Phonon-limited resistivity at 300 K across crystals of space group I4/mcm: finding a suitable candidate

The task is to find which of 11 crystals of space group I4/mcm has a phonon-limited resistivity at 300 K of 60 μΩ cm, within 2 μΩ cm. The phonon-limited resistivity at 300 K is computed with PBEsol in the unnamed plane-wave code, one candidate at a time. The table below lists the Drude plasma energy of each candidate, taken from earlier calculations.

```
candidate,Drude plasma energy (eV)
Ni2B,4.939
Na2Au,5.884
Zr2Ni,3.448
In2Rh,6.625
In2Ir,6.273
In2Ni,6.450
In2Co,5.361
Hf2Si,3.617
VSb2,3.231
TaSb2,4.346
Al2Cu,8.752
```

In earlier results for crystals of space group I4/mcm, candidates with a higher Drude plasma energy mostly showed a lower phonon-limited resistivity at 300 K. That trend guides the selection here. The calculation for Hf2Si, our first candidate, returns 23 μΩ cm. To bring the value up toward the target, we try a lower Drude plasma energy. VSb2, at 3.231 eV, gives 61 μΩ cm. That meets the requirement, and this crystal is the one the search was after. The search took two runs.